We look for the share of In replaced by Ga that brings the volume per atom of InP (zinc blende) to 22.4 Å³, with a tolerance of 0.3 Å³. The calculations use PBE as implemented in VASP. The choice is restricted to the settings 0, 25, 50, 75 and 100 %, since runs are possible at these values only.

The search begins at 50 %, with a result of 23.5 Å³. Since the result is too high and the direction is not yet known, a second run at 25 % is needed. It yields 25.0 Å³.

A linear estimate through the two most recent results points to about 68 %. At 75 %, the nearest setting available, we get 22.2 Å³. Since this lies within the tolerance, no further runs are needed.